Calculations with PET-MAD-S 1.6+D3(BJ) in UPET 0.3.1 are used to find which of 15 crystals of space group Cm reaches a bulk modulus of 112.68 GPa, within 2.00 GPa. We go through the candidates one by one. For every candidate, the mean nearest-neighbour distance is already known from earlier calculations. Here they are.

| candidate | mean nearest-neighbour distance (Å) |
|---|---|
| AlGa2In3P6 | 2.3979 |
| Al2Ga3InSb6 | 2.6587 |
| In4TeSe2S | 2.6285 |
| NbReMoS6 | 2.4024 |
| Zn2BeHg3Te6 | 2.6187 |
| In4SbAs2P | 2.6068 |
| Hf2SeS3 | 2.5589 |
| W3MoS2O6 | 2.0899 |
| BiSb3Te3Se3 | 2.8594 |
| WMoTeS3 | 2.4503 |
| GeSn2Se4S2 | 2.5704 |
| Ca2Mg4Bi3Sb | 2.9530 |
| Ga3In3Te2Se4 | 2.5499 |
| Al6SbAsP4 | 2.3918 |
| MgZnCd4Te6 | 2.7469 |

In earlier results for crystals of space group Cm, crystals with a larger mean nearest-neighbour distance mostly show a lower bulk modulus. The choice of candidate follows this trend.

1. We start the search with Zn2BeHg3Te6 and obtain 45.79 GPa.
2. That is too low, so next we pick a crystal with a smaller mean nearest-neighbour distance: W3MoS2O6, at 2.0899 Å. It gives 113.69 GPa.

The result lies within the tolerance, so we have found the crystal we wanted after two runs.